# Candidates from crystals of space group P3m1 that contain nitrogen for a given bulk modulus

Question: which of 10 crystals of space group P3m1 that contain nitrogen has a bulk modulus of 180.25 GPa, within 5.00 GPa? The bulk modulus is calculated for one candidate at a time, with PET-OMAD-S in UPET 0.3.1.

From previous calculations, the formation energy of each candidate is listed below.

| candidate | formation energy (eV/atom) |
|---|---|
| AlGa3In2N6 | −0.4834 |
| AlGaIn2N4 | −0.4417 |
| Ti2NbW3N6 | −0.9753 |
| Hf2VCN2 | −1.4213 |
| B3P2N | −0.3096 |
| CdSiN2 | −0.2381 |
| B2PN | −0.3533 |
| ZrHfTi2Nb2N6 | −1.6863 |
| ZnSiN2 | −0.6225 |
| KAu3IN | 0.1411 |

Among crystals of space group P3m1 that contain nitrogen, a higher formation energy mostly goes with a lower bulk modulus, according to earlier results. The choice follows this.

First candidate: Hf2VCN2, with a bulk modulus of 249.40 GPa.

The result is above target. Next comes Ti2NbW3N6, whose formation energy is higher at −0.9753 eV/atom, and it gives 326.07 GPa.

Ti2NbW3N6 does not fit the trend and moves the value away from the target. The formation energy cannot be the whole story. To bring the value down, KAu3IN is chosen (formation energy 0.1411 eV/atom, higher). Result: 22.61 GPa.

On a linear estimate, the required formation energy is about −0.4388 eV/atom. The nearest remaining crystal, AlGaIn2N4 with −0.4417 eV/atom, gives 153.06 GPa.

The last two results, joined by a straight line, point to a formation energy of about −0.5632 eV/atom. Taking ZnSiN2, at −0.6225 eV/atom, gives 182.42 GPa.

Close enough to 180.25 GPa, so this crystal is the answer. Stopped after five runs.